Locating the target electron affinity in a screen of single layers that contain selenium

The task is to find, among 13 single layers that contain selenium, one with an electron affinity of 3.6 eV within 0.1 eV. The electron affinity is calculated with r2SCAN+D4 in VASP, candidate by candidate. Before these calculations, all structures had been relaxed with PBE+D3(BJ). Earlier calculations give the following band gap for the candidates:

| candidate | band gap (eV) |
|---|---|
| BiSbTeSe2 | 1.187 |
| Bi2Sb4Te6Se3 | 0.970 |
| InBiTeSe2 | 0.714 |
| Bi2Sb4Te3Se6 | 1.041 |
| Al2SeS | 2.392 |
| GaSe | 2.541 |
| Bi2TeSe2 | 1.533 |
| BiSb3Te4Se2 | 0.930 |
| MgIn2Se4 | 1.272 |
| In3TeSeS | 1.963 |
| InSe | 2.106 |
| Bi2Se3 | 1.275 |
| BiSb3Te3Se3 | 0.527 |

Earlier results show that for single layers that contain selenium the band gap and the electron affinity mostly move in opposite directions: a larger band gap, a smaller electron affinity. The choice follows this rule.

Starting with InBiTeSe2, we obtain an electron affinity of 4.8 eV. This is too high, so next is a crystal with a larger band gap: GaSe, with 2.541 eV. It gives 3.6 eV. This is the crystal that was looked for, and the search ends.